# Screening crystals of four elements for a target mean nearest-neighbour distance

Which of 16 crystals of four elements has a mean nearest-neighbour distance of 2.76 Å, within 0.04 Å? We calculate the mean nearest-neighbour distance with WC in Quantum ESPRESSO 7.5, one candidate at a time. For every candidate, the mean atomic mass is known in advance. Here are the values:

\begin{tabular}{lr}
\hline
candidate & mean atomic mass (u) \\
\hline
Sc2AlInN4 (Cmmm) & 36.0 \\
KLiZnTe2 (I-4m2) & 73.3 \\
TiGeP2O (Cc) & 39.7 \\
GeBiSbS4 (I-4m2) & 75.9 \\
Li2TaZnO4 (P-6m2) & 40.5 \\
AlGa3SbP3 (P3m1) & 56.4 \\
CuAgPdSb (F-43m) & 99.9 \\
MgZnHgS3 (P3m1) & 64.4 \\
CuAgPdBi (F-43m) & 121.7 \\
TaNbCN (P-6m2) & 75.0 \\
CaZr2PbO6 (Pmm2) & 52.6 \\
ZnIn4CdO8 (F-43m) & 54.6 \\
LiMgAuSn (F-43m) & 86.7 \\
AlGaSbP (P3m1) & 62.4 \\
GeBiSbTe4 (I-4m2) & 130.5 \\
K2TaNbO6 (Fm-3m) & 44.8 \\
\hline
\end{tabular}

We pick candidates with one trend in mind. In earlier results for crystals of four elements, a higher mean atomic mass mostly came with a larger mean nearest-neighbour distance.

1. We start with TaNbCN. Its mean nearest-neighbour distance is 2.22 Å.
2. Too low. Next is CuAgPdBi, whose mean atomic mass is higher, at 121.7 u. Its result is 2.84 Å.
3. We need a lower result, which points to a lower mean atomic mass. CuAgPdSb, with 99.9 u, gives 2.78 Å.

The result is within the tolerance, and this crystal is the one the search was after.